This exercise looks for an electron affinity of 3.662 eV, within 0.090 eV, among 10 films with (110) faces. Candidates are run one after the other with r2SCAN+D3(BJ) in VASP. These calculations start from structures relaxed with PBEsol. Previous calculations provide the band gap of each candidate. The table lists them.

| candidate | crystal structure | film | band gap (eV) |
|---|---|---|---|
| In2BiP(110) | – | 8 Å, Bi at the surface | 0.34 |
| BP(110) | zinc blende | 12.8 Å | 0.66 |
| CaCl2(110) | fluorite | 11.7 Å | 5.01 |
| Ga3AsP2(110) | Cmc2_1 | 11.4 Å | 1.61 |
| CdO(110) | zinc blende | 10.7 Å | 0.66 |
| BAs(110) | – | 12 Å, As at the surface | 0.40 |
| HgSe(110) | zinc blende | 6.6 Å | 0.93 |
| CuI(110) | zinc blende | 10.6 Å | 2.05 |
| Hg2TeSe(110) | Pmc2_1 | 7.7 Å | 0.87 |
| InN(110) | zinc blende | 7.1 Å | 0.82 |

For films with (110) faces, earlier results link a larger band gap to a smaller electron affinity in most cases. The choice of candidates follows this rule.

First we calculate Hg2TeSe(110): the electron affinity is 4.375 eV.

This is too high, so the next candidate has a larger band gap: Ga3AsP2(110), with 1.61 eV. It gives 3.850 eV.

The last two results, joined by a straight line, point to a band gap near 1.87 eV. Running CuI(110), whose band gap of 2.05 eV is the nearest among those left, gives 2.759 eV.

This search ends after three runs with no match for the target of 3.662 eV. By the search rule, the band gap of the wanted crystal should lie between 1.61 eV and 2.05 eV. No candidate left on the list has a band gap there. The best result so far was that of Ga3AsP2(110), at 3.850 eV.